# Screening of crystals of space group P3m1 that contain cobalt for shear modulus

The aim is to find, among 11 crystals of space group P3m1 that contain cobalt, one with a shear modulus of 30 GPa to within 1 GPa. Candidates are calculated one after another using EAM in LAMMPS.

Each candidate's mean nearest-neighbour distance, from earlier calculations, appears in the table below.

\begin{tabular}{lr}
\hline
candidate & mean nearest-neighbour distance (Å) \\
\hline
CoCuAu & 2.589 \\
CoCuAg & 2.584 \\
Co7Cu3 & 2.507 \\
CoCu3Pt2 & 2.549 \\
TiTaCo & 2.668 \\
Co5CuAg2 & 2.550 \\
Fe3Co10Pd & 2.504 \\
CoNi2Cu2Pt & 2.513 \\
Fe2CoNi & 2.517 \\
Co3Ni4Cu & 2.498 \\
Ti2TaCo8W & 2.505 \\
\hline
\end{tabular}

For crystals of space group P3m1 that contain cobalt, earlier results indicate that the shear modulus is mostly lower where the mean nearest-neighbour distance is larger. This trend guides the choice.

First in line is Co3Ni4Cu. Its calculated shear modulus is 70 GPa. The value is above the target. Moving to a larger mean nearest-neighbour distance, the search turns to CoCuAu (2.589 Å), which gives 38 GPa. Too high a result leads to TiTaCo, a candidate with a larger mean nearest-neighbour distance (2.668 Å). The calculation gives 30 GPa. The result matches the target of 30 GPa within the tolerance, so this is the crystal that was looked for.